## In2SeS (R3m): solving for the number of layers that yields a given minimum direct gap

The question here is at which number of layers the minimum direct gap of In2SeS (R3m) reaches 1.2 eV, within 0.1 eV. We answer it with PBE+D3(BJ) calculations in VASP 6.6.1. Only the following settings are available for runs: 1, 2, 3 and 4 layers.

To begin, we calculate at 3 layers. The result is 0.9 eV. Too low so far. A second run at 2 layers will show which direction to take, and it gives 1.2 eV. The result falls within the tolerance, which completes the search.